We search among 13 crystals of space group P3m1 for one whose elastic constant C33 equals 53.5 GPa to within 10.0 GPa. Each candidate is calculated in turn, using SevenNet-0+D3(BJ) in SevenNet.

Each candidate's volume per atom is available from earlier calculations, and the table that follows sets these values side by side.

```
candidate,volume per atom (Å³)
AlGa3In2N6,12.66
GaAlN2,10.94
YSc3Al4In4N12,11.09
GaIn3Se3S,27.49
ZnCdHgTe3,32.49
GaInTeSe,29.62
MgZnCd2S4,22.98
MgZnCd2Se4,26.47
MgZnCd2O4,14.24
Bi5SbSe6,29.00
ScAlInN3,10.78
Ga4TeSe3,25.90
LaLuY2O6,13.92
```

In earlier results for crystals of space group P3m1, a larger volume per atom has mostly been accompanied by a lower elastic constant C33. We use this trend to decide which of the candidates to examine.

Taking YSc3Al4In4N12 first, we obtain 350.4 GPa.

Because the last value is too high, the next candidate should have a larger volume per atom. GaInTeSe, at 29.62 Å³, is chosen and yields 37.1 GPa.

From the last two points, a straight line reaches the target at a volume per atom of about 28.65 Å³. We therefore calculate Bi5SbSe6, whose volume per atom of 29.00 Å³ is closest, and obtain 47.9 GPa.

Because this result meets the target of 53.5 GPa within the tolerance, this crystal is the one the search was after.